# Setting the mean nearest-neighbour distance of K2Te (antifluorite) by biaxial strain in the (001) plane

Task: find the biaxial strain in the (001) plane at which the mean nearest-neighbour distance of K2Te (antifluorite) reaches 3.545 Å, within 0.003 Å. Calculations use PBE+D3 in GPAW 26.7.0. The run grid is fixed at -2, -1, 0, +1 and +2 %. Points between these settings cannot be run.

Start at 0 %. Result: 3.530 Å. Current result: too low. From physics, stretching a crystal usually moves its atoms apart. So the search moves to +1 %. Result: 3.544 Å. This falls within the tolerance, and the search is done.